**Search among crystals that contain lead for a given band gap**

Which of 12 crystals that contain lead has a band gap of 1.1 eV, within 0.1 eV? The band gap is calculated with HSE06 in VASP 6.6.1, one candidate at a time. Relaxation of the crystal structures was done first, with PBEsol. The mean atomic mass of each candidate is already known:

| candidate | structure | mean atomic mass (u) |
|---|---|---|
| BaSrHfPbO6 | P4_2/mmc | 70.66 |
| PbF2 | fluorite | 81.73 |
| SrZrTiPbO6 | P4mm | 52.99 |
| CaZr3Pb2O9 | P4mm | 58.14 |
| Cs2SnPbCl6 | P4/mmm | 80.44 |
| PbI2 | Pnma | 153.67 |
| Sc2ZrPbO6 | R32 | 48.43 |
| Hg2PbSeS2 | I-4m2 | 125.25 |
| FePb2TeSe2 | P3m1 | 125.96 |
| HfTiPb2S6 | Amm2 | 83.31 |
| ZrHf2Pb3O9 | Amm2 | 80.92 |
| ZrHfPb2O6 | P4/mmm | 78.01 |

Earlier results for crystals that contain lead show that those with a higher mean atomic mass mostly have a smaller band gap. This guides the choice among the candidates.

For the first candidate, ZrHfPb2O6, the band gap comes out as 3.5 eV. Since the value lies above the target, FePb2TeSe2 is chosen next for its higher mean atomic mass of 125.96 u. It yields 0.0 eV. To raise the result, a crystal with a lower mean atomic mass is taken: HfTiPb2S6 (83.31 u). Its result is 1.3 eV. The value is too high. With a higher mean atomic mass of 125.25 u, Hg2PbSeS2 is next and gives 1.1 eV. This is the crystal that was looked for, and the search stops here.